# Mean nearest-neighbour distance of GePb2C2 (R3m) as a function of pressure

The task is to find the pressure at which the mean nearest-neighbour distance of GePb2C2 (R3m) reaches 2.07 Å, within 0.01 Å. rVV10 calculations in the unnamed plane-wave code provide the answer. The available runs cover 0, 1.5, 3 and 6 GPa and no settings in between.

At 0 GPa, the first run yields 2.12 Å.

The current result is too high, and pressure usually brings the atoms closer together. The search therefore tries 1.5 GPa next and obtains 2.10 Å.

A linear estimate from the last two results points to roughly 3.8 GPa, so the next run goes to 3 GPa, the closest available setting, and returns 2.09 Å.

From the last two runs, a linear estimate gives about 6.0 GPa. The closest setting is 6 GPa, and it gives 2.07 Å.

That meets the target of 2.07 Å within the tolerance, and the search stops.